Among 9 crystals that contain silicon, one is sought with a minimum direct gap of 0.530 eV, within 0.100 eV. Since each minimum direct gap must be calculated with LDA in Quantum ESPRESSO 7.5, the candidates are taken one by one. The mean nearest-neighbour distance of each candidate is known from earlier calculations and is listed in the following table.

\begin{tabular}{lr}
\hline
candidate & mean nearest-neighbour distance (Å) \\
\hline
SrGaSiH (P3m1) & 2.079 \\
TiSi5C6 (P3m1) & 1.885 \\
SiSe2 (Cc) & 2.279 \\
OsSi (P2\_13) & 2.362 \\
SiO2 (Fd-3m) & 1.599 \\
SiGe5N8 (R-3m) & 1.893 \\
Cu2HgSiS4 (I-42m) & 2.215 \\
SiSe2 (CdI2 type) & 2.448 \\
Si3GeC4 (P3m1) & 1.883 \\
\hline
\end{tabular}

For crystals that contain silicon, earlier results indicate that a larger mean nearest-neighbour distance mostly goes with a smaller minimum direct gap, and the choice of candidates is guided by this.

The first candidate is Si3GeC4, and its minimum direct gap comes out as 3.148 eV.

Since the value lies above the target, OsSi follows, with its larger mean nearest-neighbour distance of 2.362 Å. It yields 0.560 eV.

This crystal is therefore the one that was sought, and the search ends here.